**The maximum gap near the Fermi level of point defects in crystals that contain iron and the search for a set value**

Which of 11 point defects in crystals that contain iron has a maximum gap near the Fermi level of 0.35 eV, within 0.02 eV? We calculate the maximum gap near the Fermi level with PBEsol in VASP 6.6.1, one candidate at a time.

Earlier calculations give the distance to the site's neighbours of each candidate:

```
candidate	crystal structure	defect	mean distance to neighbours (Å)
FePO4	P2_1/c	Sn-doped, cell of 24 atoms	2.01
AlFeBi2O6	R3	Ru-doped, cell of 40 atoms	2.02
ScFeBi2O6	R3	Ti-doped, cell of 30 atoms	2.01
Fe2S3O12	R-3	Co-doped, cell of 34 atoms	1.98
BiFeO3	R3c	Sn-doped, cell of 30 atoms	2.14
FeBO3	R-3c	In-doped, cell of 40 atoms	2.14
NbFeO4	I-4m2	Mg-doped, cell of 36 atoms	2.08
NaFeO2	P4_12_12	Ni-doped, cell of 32 atoms	1.85
NbFeSb	half-Heusler	Se-doped, cell of 24 atoms	2.47
VFeBi	half-Heusler	Ta-doped, cell of 24 atoms	2.56
HfFe2MoSb2	R3m	Y-doped, cell of 24 atoms	2.88
```

Earlier results for point defects in crystals that contain iron give a useful rule. A larger distance to the site's neighbours mostly comes with a smaller maximum gap near the Fermi level. So the distance to the site's neighbours guides the choice.

The first candidate is Mg-doped NbFeO4. Its maximum gap near the Fermi level comes out at 0.22 eV.

The result is below the target. Next: a crystal with a smaller distance to the site's neighbours, namely Ni-doped NaFeO2 (1.85 Å). Result: 0.70 eV.

A straight line through the last two results puts the target at a distance to the site's neighbours of about 2.02 Å. Of the remaining candidates, Ru-doped AlFeBi2O6 comes nearest (2.02 Å). It gives 0.35 eV.

So this is the crystal we were looking for.